## Selection from films with (11-20) faces by ionisation energy

Among 14 films with (11-20) faces, one with an ionisation energy of 3.69 eV, within 0.10 eV, was to be found. Candidates were calculated one at a time with TPSS in VASP 6.6.1. The calculations were done on structures that had previously been relaxed with r2SCAN. The band gap of each candidate is known from earlier calculations and is listed below.

```json
[
  {"candidate": "LaSeF(11-20)", "crystal structure": "P6_3/mmc", "film": "8.4 Å", "band gap (eV)": 2.15},
  {"candidate": "AlGa2SbAs2(11-20)", "crystal structure": "P3m1", "film": "10.3 Å", "band gap (eV)": 0.67},
  {"candidate": "SnPbTeSe(11-20)", "crystal structure": "R3m", "film": "8.8 Å", "band gap (eV)": 0.94},
  {"candidate": "ScAlN2(11-20)", "crystal structure": "P3m1", "film": "10.0 Å", "band gap (eV)": 2.30},
  {"candidate": "AlBN2(11-20)", "crystal structure": "P3m1", "film": "4.3 Å", "band gap (eV)": 2.10},
  {"candidate": "Al4GaSb5(11-20)", "crystal structure": "R3m", "film": "8.7 Å", "band gap (eV)": 0.80},
  {"candidate": "CdPbTeS(11-20)", "crystal structure": "R3m", "film": "8.4 Å", "band gap (eV)": 1.34},
  {"candidate": "TiSi3C4(11-20)", "crystal structure": "P3m1", "film": "7.8 Å", "band gap (eV)": 0.84},
  {"candidate": "Zn3SeS2(11-20)", "crystal structure": "P3m1", "film": "7.7 Å", "band gap (eV)": 2.49},
  {"candidate": "K2PtC2(11-20)", "crystal structure": "P-3m1", "film": "7.6 Å", "band gap (eV)": 0.40},
  {"candidate": "NaSnP(11-20)", "crystal structure": "P6_3mc", "film": "9.8 Å", "band gap (eV)": 0.25},
  {"candidate": "GeSn2Te2Se(11-20)", "crystal structure": "P3m1", "film": "6.4 Å", "band gap (eV)": 0.61},
  {"candidate": "Cs2O(11-20)", "crystal structure": "R-3m", "film": "14.4 Å", "band gap (eV)": 0.99},
  {"candidate": "Ga2AsP(11-20)", "crystal structure": "R3m", "film": "11.8 Å", "band gap (eV)": 1.05}
]
```

For films with (11-20) faces, a larger band gap has been found in earlier results to go mostly with a higher ionisation energy. The choice was guided by this.

The first candidate taken was GeSn2Te2Se(11-20), and its ionisation energy came out as 4.75 eV.

The result exceeded the target, and NaSnP(11-20), whose band gap was 0.25 eV, was chosen for its smaller band gap. It gave 3.72 eV.

This crystal is therefore the one that was looked for, and the search was ended there.